An electron affinity of 2.80 eV, within 0.02 eV, is sought among 13 films with (11-20) faces that contain tin. Candidates are calculated one after another with LDA in CP2K 2026.2. The band gap of every candidate is known from earlier calculations. It is listed in the following table.

```json
[
  {"candidate": "CdSnTe2(11-20)", "crystal structure": "R-3m", "film": "4.4 Å", "band gap (eV)": 0.729},
  {"candidate": "SnPbTeSe(11-20)", "crystal structure": "R3m", "film": "4.4 Å", "band gap (eV)": 0.996},
  {"candidate": "GeSnTeS(11-20)", "crystal structure": "R3m", "film": "4.2 Å", "band gap (eV)": 0.921},
  {"candidate": "GeSnTe2(11-20)", "crystal structure": "–", "film": "8 Å, Sn at the surface", "band gap (eV)": 0.232},
  {"candidate": "SnPbTeS(11-20)", "crystal structure": "R3m", "film": "8.6 Å", "band gap (eV)": 0.757},
  {"candidate": "GeSn2C(11-20)", "crystal structure": "R3m", "film": "5.9 Å", "band gap (eV)": 0.197},
  {"candidate": "Ge2SnTe2Se(11-20)", "crystal structure": "P3m1", "film": "8.4 Å", "band gap (eV)": 0.554},
  {"candidate": "Ge3Sn(11-20)", "crystal structure": "R3m", "film": "4.2 Å, H-capped", "band gap (eV)": 1.870},
  {"candidate": "Ge3Sn2Te5(11-20)", "crystal structure": "–", "film": "10 Å, Sn at the surface", "band gap (eV)": 0.266},
  {"candidate": "MgSnN2(11-20)", "crystal structure": "R3m", "film": "6.8 Å", "band gap (eV)": 0.394},
  {"candidate": "CdSnAs2(11-20)", "crystal structure": "R-3m", "film": "4.0 Å", "band gap (eV)": 1.119},
  {"candidate": "Zn5Cd3Sn2O10(11-20)", "crystal structure": "–", "film": "8 Å, Sn at the surface", "band gap (eV)": 1.342},
  {"candidate": "GeSnTeSe(11-20)", "crystal structure": "R3m", "film": "8.3 Å", "band gap (eV)": 0.601}
]
```

Earlier results for films with (11-20) faces that contain tin suggest a rule. A larger band gap mostly comes with a smaller electron affinity. Candidates were chosen with this in mind.

1. The first calculation, for CdSnTe2(11-20), gives 4.38 eV.
2. The result is above the target. So the next candidate has a larger band gap: Ge3Sn(11-20), at 1.870 eV. It gives 2.81 eV.

This crystal is the one sought. The search needed two runs in total.